The task is set for AlGa4Sb2As3 (Cm). At which share of As replaced by P does its lattice parameter c come to 10.2279 Å, within 0.0200 Å? Calculations with PBE in VASP are used to answer this. No settings other than 0, 33.3, 66.7 and 100 % can be used for the runs.

At 0 %, a first value of 10.2734 Å is obtained.

Too high a value was returned by the first run. That run had been made at an extreme setting. For this reason the remaining candidates all lie on one side, and 33.3 % is taken next. The result is 10.1789 Å. Between 0 % and 33.3 %, no further settings are available. The target of 10.2279 Å falls between their results, but neither is within the tolerance. The closer value, 10.2734 Å, is given by 0 %. By a straight line between the two results, the target would be reached at about 16 %.